Identification of a crystal with a specified change in volume per atom among tungsten-doped crystals that contain oxygen

A change in volume per atom of 2.051 %, within 0.090 %, is to be found among 10 tungsten-doped crystals that contain oxygen. Calculations with PBEsol in the unnamed code are carried out for one candidate at a time. For each candidate, the distance to the site's neighbours has already been calculated. The values are given below.

| candidate | crystal structure | defect | mean distance to neighbours (Å) |
|---|---|---|---|
| ScVO4 | I4_1/amd | W-doped, cell of 36 atoms | 1.77 |
| CaV2O6 | C2/m | W-doped, cell of 27 atoms | 1.86 |
| Si2N2O | Cmc2_1 | W-doped, cell of 60 atoms | 1.94 |
| TaNbO5 | Amm2 | W-doped, +2.4% biaxial strain in the (001) plane, cell of 28 atoms | 1.95 |
| BiVO4 | I4_1/amd | W-doped, cell of 36 atoms | 1.77 |
| Nb2Cu3O8 | P-1 | W-doped, cell of 26 atoms | 1.95 |
| Na2MoO4 | spinel | W-doped, cell of 28 atoms | 1.79 |
| MoO3 | P2_1/c | W-doped, cell of 32 atoms | 1.93 |
| PbSb2O6 | P-31m | W-doped, cell of 54 atoms | 1.95 |
| LaVO4 | I4_1/amd | W-doped, cell of 36 atoms | 1.78 |

Earlier results for tungsten-doped crystals that contain oxygen show that those with a larger distance to the site's neighbours mostly have a smaller change in volume per atom. This is used to guide the choice of candidates.

For the first candidate, W-doped Na2MoO4, the calculation gives 0.195 %. This result is too low, so a crystal with a smaller distance to the site's neighbours is taken next: W-doped BiVO4, with a distance to the site's neighbours of 1.77 Å. It gives 2.031 %. This crystal meets the target of 2.051 % within the tolerance and is thus the one that was sought. The search required two runs.